## Shear strain between [001] and [110] as a means of setting the mean nearest-neighbour distance of SrTiO3 (cubic perovskite)

Calculations with LDA, run in Quantum ESPRESSO, are used to locate the shear strain between [001] and [110] at which the mean nearest-neighbour distance of SrTiO3 (cubic perovskite) comes to 2.0825 Å, with a tolerance of 0.0004 Å. Calculations are available at 0, +1.5, +3 and +4.5 % and at no other settings.

We begin at +1.5 %, where the calculation yields 2.0852 Å. Because one result cannot indicate the direction, and this one lies above the target, a second point at 0 % is calculated. It comes out at 2.0880 Å. Drawing a straight line through the two latest points, one expects the target at roughly +2.9 %. At +3 %, the nearest setting available, the calculation gives 2.0824 Å. Since this falls within the tolerance, the search is complete.